# Search over thickness of a film with (001) faces for the target minimum direct gap of Mg2ZnO3 (Immm)

This search looks for the thickness of a film with (001) faces at which the minimum direct gap of Mg2ZnO3 (Immm) comes to 1.36 eV, within 0.04 eV, using PBE in Quantum ESPRESSO. The search is limited to the settings 4.5, 9.1, 13.6 and 18.1 Å.

We start at 13.6 Å and obtain 1.45 eV. Too high, and with only one run the right direction is unclear, so we probe 4.5 Å, which returns 0.42 eV.

Between 4.5 Å and 13.6 Å the result crosses the target, so we run at 9.1 Å and get 1.35 eV. That is within the tolerance, which ends the search after three runs.

The table below lists all runs described above in the order in which they were made.

```
thickness (Å)  minimum direct gap (eV)
13.6                              1.45
4.5                               0.42
9.1                               1.35
```